**The formation energy of crystals that contain vanadium: a screening**

Which of 15 crystals that contain vanadium has a formation energy of -0.72 eV/atom, within 0.05 eV/atom? We calculate the formation energy with PET-OMAD-S in UPET, one candidate at a time.

The known mean atomic mass of all candidates appears in the following table.

| candidate | mean atomic mass (u) |
|---|---|
| TiVC2 (P4/mmm) | 30.7 |
| HfTi2VSi4 (Pmmm) | 54.7 |
| Ti3VSi4 (Pmmm) | 38.4 |
| YNbV5Sn6 (Cmm2) | 88.4 |
| TiVGe4 (F222) | 64.9 |
| Ta3VC4 (Pmmm) | 80.2 |
| Ti3VC2N2 (R3m) | 30.8 |
| Nb3VN4 (P-6m2) | 48.2 |
| Zr2VC3 (P-3m1) | 44.9 |
| V3Pt4 (I4/mmm) | 133.3 |
| VW4 (Fmmm) | 157.3 |
| Nb3V3GaGe (R3) | 71.7 |
| ScTi6V (P-6m2) | 47.9 |
| Nb3V2N5 (Amm2) | 45.1 |
| Ta3V3GaGe (R3) | 104.8 |

The choice follows a trend from earlier results for crystals that contain vanadium: those with a higher mean atomic mass mostly have a higher formation energy.

The search starts with Ti3VSi4, whose formation energy comes out as -0.55 eV/atom.

This is too high, so the next candidate has a lower mean atomic mass: TiVC2, with 30.7 u. It gives -0.74 eV/atom.

The search ends with TiVC2, whose value of -0.74 eV/atom meets the target. In total it needs two runs.